Dependence of the mean nearest-neighbour distance of Zr3O (P6_322) on the strain along [11-20] under uniaxial stress

The aim is to find the strain along [11-20] under uniaxial stress at which the mean nearest-neighbour distance of Zr3O (P6_322) reaches 2.280 Å, within 0.001 Å. Calculations with MACE-MPA-0 in MACE 0.3.16 are used to answer this. Calculations are available only at the settings -1.5, -1, -0.5 and 0 %.

At 0 %, the first calculation yields 2.287 Å. At this stage the value was too high. It is known that stretching a crystal usually moves its atoms apart. The search therefore turned to -1 %, and the result was 2.278 Å. The runs at -1 % and 0 % enclose the target, so -0.5 %, which lies between them, is tried next and gives 2.283 Å. No available setting meets the tolerance. The settings -1 % and -0.5 % are neighbours, and the target of 2.280 Å lies between their results, but neither result is close enough. The closer of the two is -1 %, with 2.278 Å. A straight line between the two results reaches the target at about -0.80 %.